Finding the biaxial strain in its plane at which GaHgSeS (single layer) reached a chosen density of states near the Fermi level

The aim of this part was to find the biaxial strain in its plane at which the density of states near the Fermi level of GaHgSeS (single layer) reached 0.580 states/eV per atom, within 0.010 states/eV per atom. To answer this, calculations were run with LDA in SIESTA 5.4.2. The crystal structures used here had been relaxed beforehand with PBE. Runs were possible only at the settings -1, 0, +1 and +2 %, so the calculations were limited to these values.

The first run, at -1 %, gave 0.360 states/eV per atom. With the first result too low at the outermost setting, only one direction was left to search. I then ran +1 %, and it gave 0.480 states/eV per atom. A linear estimate from the last two runs put the target at about +2.7 %. The closest setting available was +2 %, and the run there gave 0.587 states/eV per atom. Since this lay within the tolerance, no further runs were needed, and three runs had been made in total.